### Choosing among films that contain selenium to match a set electron affinity

The aim is to find a crystal among 12 films that contain selenium whose electron affinity is 4.19 eV, accurate to 0.05 eV. Candidates are run one at a time with PBEsol in SIESTA 5.4.2. The geometries used here come from an earlier relaxation with r2SCAN.

We already have the band gaps of all the candidates from earlier work:

```
candidate         crystal structure    film  band gap (eV)
Pb2SeS(100)                  P4/nmm   4.3 Å            1.6
Cd4Te2SeS(11-20)                R3m   4.4 Å            2.2
ZrSeO(100)                   P4/nmm   7.3 Å            1.2
Tl3AsSe3(11-20)                 R3m   4.9 Å            1.8
MgPbSeS(11-20)                P-6m2   3.9 Å            2.0
Cu2GeSe3(100)                  Imm2   4.0 Å            0.8
Zn5TeSeS3(010)                 Imm2   5.9 Å            1.6
InAgSe2(110)                  I-42d  13.1 Å            0.9
ZrHfSe4(010)                 P2_1/m   7.9 Å            0.8
Lu2Se3(010)                    Immm  11.0 Å            1.5
Cd5TeSe2S2(100)               I-4m2   6.5 Å            1.4
MgZn4SeS4(11-20)                R3m   7.7 Å            2.7
```

The choice is guided by earlier results for films that contain selenium, in which candidates with a larger band gap mostly have a smaller electron affinity.

For Zn5TeSeS3(010), the first candidate, the calculated electron affinity is 3.57 eV. The value falls short of the target, which points to a smaller band gap. The next candidate is InAgSe2(110), with 0.9 eV, giving 4.63 eV. From a straight line through the last two results, the band gap we want is about 1.2 eV. The nearest remaining candidate is ZrSeO(100) (1.2 eV), giving 3.93 eV. Across three runs, nothing turned up. The results and the search rule together point to a band gap somewhere between 0.9 eV and 1.2 eV, and no remaining candidate has a value there. Of those calculated, ZrSeO(100) came closest, with 3.93 eV.